**Finding a crystal with a given elastic constant C12 among crystals that contain gallium**

The question is this. Which of 9 crystals that contain gallium has an elastic constant C12 of 59 GPa, within 5 GPa? The elastic constant C12 is calculated for one candidate at a time, with MACE-MPA-0 in MACE.

Each candidate's volume per atom is available from earlier calculations. These values appear in the table that follows.

```
candidate	volume per atom (Å³)
ScGaAg2S4 (I-42m)	23.4
ScGa3B4O12 (R32)	9.6
Mg4GaRe (F-43m)	18.3
Mn3Ga2Fe3C2 (P-4m2)	11.2
Al2Ga6SbAs7 (P3m1)	24.3
GaIn4As2P3 (R3m)	26.8
LiGaIr4O8 (F-43m)	11.3
AlGaO3 (R32)	9.3
GaB3As4 (P3m1)	15.9
```

For crystals that contain gallium, earlier results indicate that the volume per atom and the elastic constant C12 tend to move in opposite directions. This informs which candidate to try.

A first calculation, for AlGaO3, gives an elastic constant C12 of 166 GPa. The value is too high. A larger volume per atom is called for, so ScGaAg2S4 comes next (23.4 Å³). The result is 57 GPa. This crystal meets the requirement, and the search ends.